A target volume per atom among crystals of space group P-4m2

Calculations with PET-OMat-S+D3(BJ) in UPET 0.3.1 are made, candidate by candidate, to find which of 16 crystals of space group P-4m2 reaches a volume per atom of 40.2 Å³ within 1.0 Å³.

The table below lists the known mean atomic mass of each candidate.

```
candidate    mean atomic mass (u)
InAlSb2                     96.33
MgZnTe2                     86.22
ZnCdO2                      52.45
HgCdTe2                    142.05
YInN2                       57.94
Na2Pb2I3Cl3                 94.74
CdHgI4                     136.77
InBN2                       38.41
LaNbO4                      49.30
Zn2BeHgTe4                 106.35
ZrTiCo2Sb2                  83.41
YScN2                       40.47
AlGaIn2P4                   56.28
SiSnC2                      42.70
Zn2TeSe                     84.33
HfSiC2                      57.65
```

Earlier results for crystals of space group P-4m2 show that those with a higher mean atomic mass mostly have a larger volume per atom. For crystals of space group P-4m2, this is used to guide the choice.

Calculation of the first candidate, LaNbO4, yields 12.6 Å³. With the result too low, CdHgI4 is calculated next, as its mean atomic mass of 136.77 u is higher. The value obtained is 40.3 Å³. This crystal is therefore the one sought, and the search ends after two runs.